Finding the pressure that gives GaRu (CsCl type) a target lattice parameter a

At which pressure does the lattice parameter a of GaRu (CsCl type) reach 2.970 Å, within 0.001 Å? Calculations with PBEsol in the unnamed plane-wave code answer this. Calculations are available only at the following settings: 0, 1.5, 3, 4.5 and 6 GPa.

We start at 0 GPa and obtain 2.989 Å. So far the result is too high. It is known that pressure usually shortens the lattice parameters. The search therefore continues with 3 GPa and obtains 2.977 Å.

Drawing a straight line through the last two results puts the target near 4.7 GPa. At the nearest setting, 4.5 GPa, the result is 2.971 Å. That falls within the tolerance, which ends the search. It took three runs in total.